This section determines the shear strain between [001] and [110] at which the band gap of MgO (rock salt) reaches 4.62 eV, within 0.01 eV. The answer is obtained from PBE+D4 calculations in VASP. The available runs are restricted to the settings 0, +1.5, +3 and +4.5 %.

The first run, at 0 %, gives 4.68 eV. Because the initial run was made at the extreme setting and its value was too high, the search could continue in one direction only. At +3 % the value is 4.56 eV. From the last two runs, a linear estimate puts the target at approximately +1.5 %. The next run is therefore at +1.5 %, the nearest setting available, and gives 4.62 eV. The value is within the tolerance of the target, so the search stops here, after three runs in total.